**Tuning the mean nearest-neighbour distance of KSrCO3F (P-6m2) by biaxial strain in the (11-20) plane**

The aim is to find the biaxial strain in the (11-20) plane at which KSrCO3F (P-6m2) has a mean nearest-neighbour distance of 1.8674 Å, to within 0.0010 Å. Calculations were carried out with PBE in VASP. Results can be obtained at 0, +1, +2 and +3 %, but not at intermediate or further settings.

A first calculation at 0 % gives a value of 1.8498 Å.

The result up to this point is too low. Given that stretching a crystal usually moves its atoms apart, the setting +1 % is taken next, and it gives 1.8586 Å.

From a linear estimate based on the last two runs, about +2.0 % is expected to give the target. The calculation is therefore run at +2 % and returns 1.8677 Å.

This value meets the target within the tolerance, and the search is therefore complete.

For reference, the runs are summarised below in the order of their execution.

```
strain (%)  mean nearest-neighbour distance (Å)
0                                        1.8498
1                                        1.8586
2                                        1.8677
```